One of 17 crystals of space group Pmmm that contain silicon is wanted whose density of states near the Fermi level is 0.70 states/eV per atom within 0.01 states/eV per atom. The density of states near the Fermi level comes from PBE runs in FLEUR, one crystal per run. Geometries come from an earlier relaxation with PBEsol. The table gives the known mean atomic mass of every candidate.

| candidate | mean atomic mass (u) |
|---|---|
| ZrHfNb2Si4 | 70.98 |
| HfTaV2Si4 | 71.71 |
| Zr2HfNbSi4 | 70.77 |
| Ti3WSi4 | 54.97 |
| Zr2HfTaSi4 | 81.78 |
| HfTiSiGe | 81.77 |
| V2SiGe | 50.65 |
| Ti3NbSi2Ge2 | 54.74 |
| Zr2TaNbSi4 | 71.08 |
| HfTiSi2 | 70.63 |
| HfTi2TaSi4 | 70.94 |
| TiVSi2 | 38.74 |
| HfTaSi2 | 103.90 |
| HfNb3Si4 | 71.19 |
| Hf2TiNbSi4 | 76.26 |
| ZrTaV2Si4 | 60.80 |
| Zr3HfSi4 | 70.56 |

The mean atomic mass serves as a guide here, since earlier results for crystals of space group Pmmm that contain silicon show that a higher mean atomic mass mostly comes with a lower density of states near the Fermi level.

1. Starting with ZrTaV2Si4, the density of states near the Fermi level comes out at 0.61 states/eV per atom.
2. Below the target. Next is V2SiGe, whose mean atomic mass is lower at 50.65 u, with a result of 0.70 states/eV per atom.

The crystal fits the target 0.70 states/eV per atom. The search is finished.